## Screening crystals of three elements for a chosen value of band gap

Using r2SCAN in GPAW, we calculate the band gap of 9 crystals of three elements one at a time until one reaches 2.8 eV, within 0.2 eV. The crystal structures had been relaxed beforehand with a different method, PBE. The following list gives the known mean atomic mass for all candidates.

```
candidate          mean atomic mass (u)
RuPb2O4 (I4/mmm)                   82.8
Sc5In2N7 (C2/m)                    39.5
Si3GeC2 (I-4m2)                    30.2
CdSiO3 (C2/m)                      37.7
LuScO3 (P3m1)                      53.6
NaScF4 (R-3m)                      24.0
LaRu2Si2 (I4/mmm)                  79.4
Ga2BiP (R3m)                       94.8
LiTlF4 (R-3m)                      47.9
```

Since earlier results for crystals of three elements show that a higher mean atomic mass mostly comes with a smaller band gap, we choose the next candidate with this in mind. The first candidate is Sc5In2N7, whose band gap comes out at 1.1 eV. That is too low, so the next candidate should have a lower mean atomic mass: NaScF4, with 24.0 u, which gives 6.7 eV. The linear estimate from the last two results is a mean atomic mass of roughly 34.8 u. Among those left, CdSiO3, at 37.7 u, is nearest, and its calculation gives 2.7 eV. This is the crystal we were looking for, so the search ends here after three runs.